Searching crystals of space group Cm for a target effective hole mass

The target is an effective hole mass of 0.200 mₑ, with a tolerance of 0.020 mₑ. We compute candidates from 12 crystals of space group Cm one after the other, using PBE in VASP 6.6.1. The structures come from a prior relaxation with PBEsol. For each candidate, the minimum direct gap is known from earlier calculations. The table lists these values.

```
candidate   minimum direct gap (eV)
Mg2CdHgTe4                      1.0
GaInN2                          0.5
Al5InP6                         1.8
Al2Ga2As3P                      1.1
Ge5Te4S                         0.5
Sc3AlGaN5                       1.4
Zn2CdHgTe4                      0.5
GaInO3                          1.3
ZnCd3HgTe5                      0.5
AlGaIn2Se6                      0.7
Al4InSb5                        1.1
CdHgSn2Te4                      0.6
```

Earlier results for crystals of space group Cm show that those with a larger minimum direct gap mostly have a larger effective hole mass. This guides the choice of the next candidate.

1. We begin with AlGaIn2Se6 and find 0.689 mₑ.
2. This is too high, so we take a crystal with a smaller minimum direct gap next: GaInN2, whose minimum direct gap is 0.5 eV. It gives 0.193 mₑ.

The value meets the target of 0.200 mₑ within the tolerance, so this crystal is the one we want.